Tuning the density of states near the Fermi level of ScNi (CsCl type) through the share of Sc replaced by Al

The question here is which share of Sc replaced by Al brings the density of states near the Fermi level of ScNi (CsCl type) to 0.58 states/eV per atom within 0.02 states/eV per atom. It is answered with LDA (VWN) calculations in FLEUR MaX-R8.1. Before these calculations, the structures were relaxed with a different method, PBEsol. The choice is limited to 0, 33.3, 66.7 and 100 %, because runs were possible only at these settings.

We start at 33.3 %, which gives 0.65 states/eV per atom. The value is too high. Since a single run does not show the direction, a second run follows at 100 %, giving 0.43 states/eV per atom. A straight line through the last two runs reaches the target at about 55 %. The nearest available setting is 66.7 %, which gives 0.53 states/eV per atom. The search ended without a match. Between the adjacent settings 33.3 % and 66.7 % the result passes 0.58 states/eV per atom, but neither setting is within the tolerance. The best is 66.7 %, with 0.53 states/eV per atom, and a straight line between the two points reaches the target at about 53 %.